Finding the biaxial strain in the (0001) plane that gives Al2SbAs (R3m) a desired minimum direct gap

At which biaxial strain in the (0001) plane does the minimum direct gap of Al2SbAs (R3m) come to 0.464 eV, within 0.007 eV? We settle this by calculations with LDA in VASP 6.6.1. Calculations are available only at the following settings: -1.5, -0.75, 0, +0.75 and +1.5 %.

Starting at 0 %, the result is 0.431 eV. Being below the target, this result calls for a second run to find the trend. At -1.5 % we obtain 0.496 eV.

The last two runs, joined by a straight line, suggest about -0.76 %. We therefore try -0.75 %, the nearest available setting, which gives 0.466 eV. With that, the target is met within the tolerance, and the search ends.